## Finding the strain along [001] under uniaxial stress that gives TaNbO5 (Pmn2_1) its wanted mean nearest-neighbour distance

This search asks at which strain along [001] under uniaxial stress TaNbO5 (Pmn2_1) reaches a mean nearest-neighbour distance of 1.8913 Å, within 0.0004 Å. VASP with PBE supplies the values. The available runs use 0, +1, +2 and +3 %, and nothing lies in between.

The first run, at +3 %, gives 1.8940 Å. So far the value is too high. We know that stretching a crystal usually moves its atoms apart. This points to +1 % as the next setting, and it yields 1.8883 Å.

From a straight line through the last two points, the target lies at about +2.1 %. The nearest setting, +2 %, gives 1.8912 Å. This lies within the tolerance, so the search stops after three runs.

The following table collects all the runs from this section in the order of calculation.

```
strain (%),mean nearest-neighbour distance (Å)
3,1.8940
1,1.8883
2,1.8912
```